Using PET-MAD-S 1.6+D3(BJ) in UPET, we calculate the bulk modulus of 12 crystals of space group P31m one by one until we find a bulk modulus of 64.1 GPa within 6.0 GPa.

Earlier calculations give the volume per atom of each candidate, as listed in the table below.

```
candidate       volume per atom (Å³)
Al4Te2SeS                     27.261
Al2GaIn9Te3Se9                29.395
Mg3Cd3TeS5                    25.044
Mg3Cd3Te5S                    31.786
Al3Ga3Sb3AsP2                 24.556
Al5GaN6                       10.470
Zn3Si2GeN6                    10.662
Ga12Te9Se2S                   28.495
Si2GePb3C6                    14.380
GeSn2Se3S3                    23.454
Ga12Te9SeS2                   28.232
Zn2Cd2TeSe2S                  25.761
```

Previous results for crystals of space group P31m indicate that the bulk modulus is mostly lower when the volume per atom is larger. That helps us choose among the candidates. The first calculation, for Ga12Te9Se2S, gives 27.7 GPa. As the value falls short of the target, the next candidate is chosen with a smaller volume per atom. This is Al3Ga3Sb3AsP2 (24.556 Å³), which yields 65.3 GPa. So this is the crystal we were looking for.